We search for the pressure that brings the change in volume per atom of AlNi3 (Cu3Au type) to −6.44 %, within 0.30 %, using PET-OMat-S calculations in UPET. Results can be obtained for 4, 8, 12 and 16 GPa, but not for intermediate or other settings.

We start at 4 GPa and obtain −2.00 %.

With the value of the first run too high at the extreme setting, the search can proceed in one direction only. It continues with 12 GPa, giving −5.42 %.

By linear estimate from the last two runs, the target lies at about 14.4 GPa. The run at 16 GPa, the nearest setting available, gives −7.06 %.

The target of −6.44 % lies between the results for 12 GPa and 16 GPa, which are neighbouring settings, yet neither result is within tolerance. The search ends without a match. The nearest result, −7.06 %, comes from 16 GPa. Linear interpolation places the target at about 14.5 GPa.